This search looks for a transverse speed of sound of 2.16 km/s, within 0.07 km/s, among 10 crystals of three elements. Each candidate is calculated in turn, using SevenNet-0 in SevenNet 0.13.0.

The following table gives the known mean nearest-neighbour distance of the candidates. All values are from earlier calculations.

```
candidate         mean nearest-neighbour distance (Å)
NbAl4C4 (P-3m1)                                  2.03
HfNbO4 (Pc)                                      2.09
TaMoN2 (P-3m1)                                   2.21
Si2Sb2O7 (Fd-3m)                                 1.93
Cd5S4O (I-4m2)                                   2.48
YNbPt2 (Amm2)                                    2.77
TaRh6Mo (P-6m2)                                  2.72
Sc3C2I (P-3m1)                                   2.43
Sr3PbF8 (Pm-3m)                                  2.54
WSiC2 (P6_3mc)                                   1.92
```

The search relies on a rule for crystals of three elements. From earlier results, those with a larger mean nearest-neighbour distance mostly show a lower transverse speed of sound.

Candidate 1 is NbAl4C4, with a result of 4.69 km/s.

The result is above the target. Next is YNbPt2, whose mean nearest-neighbour distance is larger, at 2.77 Å. It gives 1.61 km/s.

The last two results give a linear estimate: a mean nearest-neighbour distance of about 2.64 Å. Of the candidates left, TaRh6Mo is closest, at 2.72 Å. It gives 2.13 km/s.

This crystal is the match. The search took three runs.